This entry determines the strain along [010] under uniaxial stress at which the density of ZnCdW2O8 (P2) reaches 7.430 g/cm³, within 0.005 g/cm³, using CHGNet 0.3.0 calculations in the chgnet package. Of all possible settings, only 0, +1, +2 and +3 % are covered by calculations.

Starting at 0 % yields 7.488 g/cm³. It is known that stretching a crystal usually lowers its density. With the current value too high, the next run uses +1 % and yields 7.462 g/cm³.

A straight line through the last two runs reaches the target at about +2.2 %. The nearest available setting is +2 %, which gives 7.427 g/cm³. After three runs, the setting +2 % meets the target of 7.430 g/cm³ with a result of 7.427 g/cm³.